Screening crystals of space group R-3m that contain carbon for a target c-axis Drude plasma energy

Calculations with PBEsol in the unnamed plane-wave code, done for one candidate at a time, are used to find which of 11 crystals of space group R-3m that contain carbon has a c-axis Drude plasma energy of 1.8 eV, within 0.2 eV.

Listed below is the volume per atom for each candidate, as found in earlier calculations.

```
candidate	volume per atom (Å³)
Y2C	22.3
La2C	26.6
Hf2CN	11.8
Hf2CO	12.0
Hf2InC	17.2
Ti2GaC	13.3
Hf2GaC	15.8
Ti3C2	11.8
ScNbC2	11.5
NbAlC2	10.3
TaSiC2	9.7
```

For crystals of space group R-3m that contain carbon, earlier results point to a trend: a larger volume per atom mostly comes with a lower c-axis Drude plasma energy. The choice of candidates follows it. A first calculation, for Hf2CO, yields a c-axis Drude plasma energy of 3.8 eV. With the value above the target, Hf2InC is tried next for its larger volume per atom of 17.2 Å³. The result is 2.2 eV. Since the result is too high, the next candidate has a larger volume per atom. Y2C, with 22.3 Å³, gives 1.8 eV. This is the crystal that was looked for, and the search ends here.